## Searching crystals that contain lead for a given mean nearest-neighbour distance

Goal: find, among 14 crystals that contain lead, a crystal with a mean nearest-neighbour distance of 2.7469 Å, within 0.0400 Å. We run PBE in GPAW on one candidate at a time. The table below gives the mean atomic mass for all candidates, known in advance.

```
candidate          structure  mean atomic mass (u)
CdPbSe2                 P3m1                119.39
Pb2ClOF                 Cmme                 96.97
NbPbO3      cubic perovskite                 69.62
Li2Pb           antifluorite                 73.69
BaSn3Pb2O9            P4/mmm                 70.12
ScPb3Se4               Pm-3m                122.80
GePb6C5                   Cm                114.66
SrLi2PbH6             P4/mmm                 31.47
GeSn2Pb                 Pmm2                129.31
Si2PbC3                I-4m2                 49.90
InPb                    R-3m                161.01
TiCrPb2O6             P4/mmm                 61.03
CdPbSe2               P4/mmm                119.39
ZnPbSeS                 Pmm2                 95.90
```

Earlier results for crystals that contain lead show that those with a higher mean atomic mass mostly have a larger mean nearest-neighbour distance. We can use that to guide the choice.

The first candidate is NbPbO3, which gives 2.2068 Å. This is too low. A crystal with a higher mean atomic mass is next. This is GePb6C5, with a mean atomic mass of 114.66 u. It gives 2.3528 Å. Since the result is below the target, we pick InPb with its higher mean atomic mass of 161.01 u. That gives 3.4610 Å. Fitting a straight line through the last two results, we'd want a mean atomic mass of roughly 131.14 u. GeSn2Pb comes closest among the rest at 129.31 u. It gives 2.7846 Å. GeSn2Pb works, with 2.7846 Å. We needed four runs to find it.